Searching over the isotropic strain for a wanted pressure of Ca2Si (Fm-3m)

At which isotropic strain does the pressure of Ca2Si (Fm-3m) reach -3.78 GPa? We allow a tolerance of 0.30 GPa and find the answer with r2SCAN calculations in the unnamed plane-wave code. The settings available to us are limited to -1.98, -0.73, +2.07, +2.46 and +4.1 %, so the search has to stay within these values.

We begin at -1.98 %. This first run gives 2.63 GPa. At this point the result is too high. Here a basic fact helps us: compressing the lattice raises the pressure. Following it, we choose -0.73 % for the next run and obtain 0.89 GPa. A linear estimate from the last two runs puts the target at about +2.62 %. The nearest setting we can use is +2.46 %, which gives -2.48 GPa. A straight line through the last two runs reaches the target at about +3.69 %. The nearest setting available is +4.1 %, and it gives -3.73 GPa. This is close enough to the target of -3.78 GPa, so the search ends after four runs.